The task is to find which of 11 crystals that contain bromine has a band gap of 6.4 eV, within 0.2 eV. The band gap is computed with LAK in VASP 6.6.1, one candidate at a time. Before these calculations, all structures had been relaxed with r2SCAN. The mean atomic mass is already known for every candidate and is listed below.

| candidate | structure | mean atomic mass (u) |
|---|---|---|
| RbBrO3 | R3m | 42.7 |
| K2WBr3Cl3 | Fmm2 | 67.6 |
| Cs2RbAsBr6 | Fm-3m | 90.6 |
| Li2AgSbBr6 | Fm-3m | 72.3 |
| Ca6As3Br2Cl | P31m | 55.0 |
| KSnI2Br | Amm2 | 98.3 |
| CsAlBr2Cl2 | R3m | 65.1 |
| Li2BrCl | Fd-3m | 32.3 |
| CsBrO3 | R3m | 52.2 |
| Pb2CBr2O3 | P4/mbm | 79.3 |
| Cs2TaBr6 | Fm-3m | 102.9 |

We rely on a trend seen earlier for crystals that contain bromine: where the mean atomic mass is higher, the band gap is mostly smaller. This helps decide which candidate comes next.

Run 1: KSnI2Br, giving 0.8 eV.

The result falls short, so we pick RbBrO3, with a lower mean atomic mass of 42.7 u. Its result is 4.4 eV.

Too low. We move to a crystal with a lower mean atomic mass, namely Li2BrCl (32.3 u), which gives 6.4 eV.

This crystal falls within the tolerance of the target, so the search ends with it.